Among 11 crystals that contain selenium, which one reaches an effective hole mass of 0.319 mₑ within 0.050 mₑ? PBE+D3(BJ) calculations in GPAW test one candidate at a time. Earlier calculations give the minimum direct gap of each candidate:

| candidate | minimum direct gap (eV) |
|---|---|
| MgHg2SeS2 (I-4m2) | 0.347 |
| MoTeSe (Pmma) | 0.795 |
| Ga4Te2SeS (Pm) | 0.601 |
| Hf3Se2S4 (C2/m) | 0.842 |
| Ga7InSe8 (P3m1) | 0.660 |
| Ga4SeS3 (Cm) | 1.228 |
| W2MoSe2S4 (Cm) | 1.458 |
| WMo3Te2Se3S3 (Pm) | 0.778 |
| WSe2 (P6_3/mmc) | 1.568 |
| MoSe2 (P6_3/mmc) | 1.446 |
| ZrHf3Se2S6 (Cm) | 0.423 |

The search is guided by a trend seen in earlier results for crystals that contain selenium: where the minimum direct gap is larger, the effective hole mass is mostly larger as well.

The calculation for W2MoSe2S4 comes first and yields 0.715 mₑ. This is too high, so the next candidate has a smaller minimum direct gap: Ga4SeS3, at 1.228 eV. It gives 0.332 mₑ. This is the crystal that was looked for, and the search stops here.